Search over biaxial strain in the (010) plane for a given band gap of KY2AgO4 (C2/m)

The aim is to find the biaxial strain in the (010) plane at which the band gap of KY2AgO4 (C2/m) reaches 2.196 eV, to within 0.005 eV. This is answered with PBE calculations in CP2K. Prior to these calculations, all structures had been relaxed using PBEsol. The set of permitted settings is limited to -2.4, -1.6, -0.8 and 0 %, and any run must use one of these.

At 0 %, the starting point, the result is 2.133 eV. The first run was made at one end of the range of settings, and its value came out too low. Only settings on one side of it therefore remain, so -0.8 % was run next, giving 2.166 eV. The last two points, joined by a straight line, meet the target at around -1.53 %. Taking the nearest available setting, -1.6 %, the result is 2.196 eV. This is within tolerance of the target, so the search ends here.